Matching a prescribed change in volume per atom within a set of point defects in crystals that contain oxygen

The question here is which of 11 point defects in crystals that contain oxygen has a change in volume per atom of 3.7 %, within 0.3 %. The change in volume per atom is calculated for one candidate at a time with BEEF-vdW in VASP. From earlier calculations, the distance to the site's neighbours is available for every candidate. These values appear in the table that follows.

| candidate | crystal structure | defect | mean distance to neighbours (Å) |
|---|---|---|---|
| GaInO3 | P6_3/mmc | Ni-doped, cell of 40 atoms | 1.95 |
| SnO2 | Pbcn | Br-doped, cell of 24 atoms | 2.56 |
| SrTiO3 | I4/mcm | Pb-doped, cell of 40 atoms | 2.14 |
| Y2Si2O7 | C2/m | Hf-doped, cell of 33 atoms | 2.19 |
| MgO | rock salt | Se-doped, cell of 54 atoms | 2.32 |
| ZnO | wurtzite | Te-doped, cell of 36 atoms | 2.37 |
| SrRu2O6 | P-31m | N-doped, cell of 27 atoms | 1.82 |
| HfO2 | Pca2_1 | 6.25% Y | 2.29 |
| WO3 | P4/ncc | Lu-doped, cell of 32 atoms | 2.15 |
| IrO2 | rutile | 25% Se | 2.05 |
| TiO2 | I4_1/amd | Pd-doped, cell of 30 atoms | 2.02 |

As earlier results for point defects in crystals that contain oxygen show, those with a larger distance to the site's neighbours tend to have a larger change in volume per atom, which serves as a guide in choosing candidates.

The first candidate is Hf-doped Y2Si2O7, with a change in volume per atom of -1.6 %. Too low a result points to a larger distance to the site's neighbours, and Br-doped SnO2, at 2.56 Å, is calculated next, yielding 8.7 %. From a straight line through the last two points, a distance to the site's neighbours of about 2.38 Å should meet the target. The nearest candidate left is Te-doped ZnO, at 2.37 Å, giving 3.5 %. Here the tolerance is met, and this crystal is the one that was looked for.